A band gap of 0.96 eV, to within 0.03 eV, is sought among 10 crystals of space group R-3. Each candidate in turn is calculated with rVV10 in VASP. Previous calculations give the formation energy for each of the candidates. These values are set out in the table that follows.

\begin{tabular}{lr}
\hline
candidate & formation energy (eV/atom) \\
\hline
Au2ReCl6 & -0.487 \\
MgAsSe3 & -0.471 \\
ZnGeSe3 & -0.232 \\
Li2ReCl6 & -1.329 \\
MgPSe3 & -0.577 \\
Ag2ReCl6 & -0.718 \\
CrSiTe3 & -0.115 \\
ZnSiSe3 & -0.307 \\
SiBiTe3 & -0.157 \\
Na2ReCl6 & -1.336 \\
\hline
\end{tabular}

The choice is guided by earlier results for crystals of space group R-3: within that group, those with a higher formation energy mostly show a smaller band gap.

Beginning with Ag2ReCl6, the result is 0.67 eV. That falls short, so the next candidate is Li2ReCl6, with a lower formation energy of -1.329 eV/atom. The calculation gives 0.91 eV. Since the result falls short of the target, Na2ReCl6 is chosen next for its lower formation energy of -1.336 eV/atom. Its value is 0.94 eV. This is the crystal sought, as its value is close enough to 0.96 eV.